# Identifying a crystal with a given band gap among crystals of two elements

The target is a band gap of 2.51 eV ± 0.20 eV. Among 13 crystals of two elements, candidates are calculated one by one using LAK (VASP 6.6.1). Input structures were relaxed with HSE06+D3 in a separate step.

For guidance, the already known mean atomic mass of the candidates is tabulated below.

| candidate | mean atomic mass (u) |
|---|---|
| NiO2 (CdI2 type) | 30 |
| BiSe2 (C2/m) | 122 |
| MoSe2 (R3m) | 85 |
| Sb2Te3 (R-3m) | 125 |
| CO2 (Pa-3) | 15 |
| Se2C (P4_2/mnm) | 57 |
| Te2C (P4_2/mnm) | 89 |
| HfS2 (R-3m) | 81 |
| CO2 (P4_2/mnm) | 15 |
| CS2 (P4_2/mnm) | 25 |
| MoSe2 (P6_3/mmc) | 85 |
| Se2C (rutile) | 57 |
| CO2 (rutile) | 15 |

For crystals of two elements, a smaller band gap is mostly found together with a higher mean atomic mass, according to earlier results. Candidates are chosen accordingly. For MoSe2 (P6_3/mmc), the first candidate, the calculated band gap is 1.10 eV. The value falls short of the target. Se2C (P4_2/mnm), whose mean atomic mass is lower at 57 u, is calculated next. It gives 2.64 eV. As this result lies within tolerance of the target value, this crystal is the one sought.